## Search among crystals of space group Imm2 for a specified minimum optical phonon frequency

The aim is to identify which of 11 crystals of space group Imm2 has a minimum optical phonon frequency of 72.5 cm⁻¹, within 4.0 cm⁻¹. The minimum optical phonon frequency is calculated for one candidate at a time with PET-OMat-S in UPET.

The bulk modulus of each candidate is known from earlier calculations and is listed below.

```
candidate	bulk modulus (GPa)
AlCo2Cu2	154.5
AlIn4AsN4	104.9
GdZn2AgPt2	112.8
Al2GaIn2P5	71.1
Hf3MoN4	266.1
TiNiPt	188.4
Ta5MoC3N3	290.5
Li2GeSe3	28.3
Ga2In3As2N3	88.1
Cd2HgSe2S	45.6
Ga5As4N	68.0
```

The choice of candidates is guided by earlier results for crystals of space group Imm2, in which a higher bulk modulus mostly goes with a higher minimum optical phonon frequency. The search begins with AlCo2Cu2, giving 133.6 cm⁻¹. As the last result is too high, Li2GeSe3, with a lower bulk modulus (28.3 GPa), was calculated next and gave 51.1 cm⁻¹. A linear estimate from the last two points places the target near a bulk modulus of 61.0 GPa. The closest remaining candidate is Ga5As4N, at 68.0 GPa, which yielded 60.3 cm⁻¹. A straight line through the last two results put the target at a bulk modulus of about 120.6 GPa. Of the remaining candidates, GdZn2AgPt2 came nearest (112.8 GPa) and gave 70.9 cm⁻¹. This crystal reproduces 72.5 cm⁻¹ within the tolerance and is therefore the one that was looked for.